To find a crystal among 8 sheets that contain bismuth whose effective electron mass is 0.142 mₑ, within 0.003 mₑ, we run GLLB-SC calculations in GPAW for one candidate at a time. These calculations start from structures previously relaxed with PBEsol.

The table below lists the band gap of each candidate, taken from earlier calculations.

```
candidate,band gap (eV)
BiSb3Se6,1.22
GeSnBi4Te8,1.17
LiBiBr4,4.36
GeSnBi4S8,1.32
BiSb3Te6,1.40
GeSnBi4Se8,1.03
Bi2Sb2Te2SeS3,1.57
BiSb3S6,1.50
```

Earlier results for sheets that contain bismuth show that those with a larger band gap mostly have a larger effective electron mass. This guides the choice of the next candidate.

For LiBiBr4, the first candidate, the result is 0.432 mₑ. Since the result is too high, we move to BiSb3Se6, whose band gap of 1.22 eV is smaller. Its result is 0.140 mₑ. This is the crystal that was sought, so the search ends here.